Band gap of Al2SbAs (P-4m2) as a function of biaxial strain in the (001) plane, and where it meets the target

We want to know at which biaxial strain in the (001) plane the band gap of Al2SbAs (P-4m2) comes to 0.681 eV, give or take 0.002 eV. The calculations were done with PBE in VASP. I should say that runs are possible at -2, -1, 0, +1 and +2 % and at nothing in between.

I started at 0 %, which gave 0.675 eV. That is too low, and from one run alone it isn't clear which way to go, so the second run was at +1 %. It gave 0.667 eV. Drawing a straight line through the last two results puts the target at roughly -0.8 %. The closest setting I could use was -1 %, and it gave 0.681 eV. That meets the target within the tolerance, so there was no need to go further. In all, the search used three runs.